At which strain along [0001] under uniaxial stress does the minimum direct gap of LuSc3Al2Ga2O12 (R3) come to 5.982 eV, within 0.005 eV? We determine this with r2SCANh in the unnamed code. For the structures, we rely on a prior relaxation with PBE. Calculations are possible at -1.2, 0, +1.2 and +2.4 % and at no intermediate or further settings.

We start at +2.4 % and obtain 5.771 eV. A first result below the target at the outermost setting leaves only one direction open. The search therefore turns to +1.2 % and finds 5.911 eV. The last step goes the right way but not far enough, so we continue to 0 % and obtain 5.968 eV. The direction is right, but the step is too short. At -1.2 %, further along, the result is 5.980 eV. The value falls within the tolerance, and the search concludes here.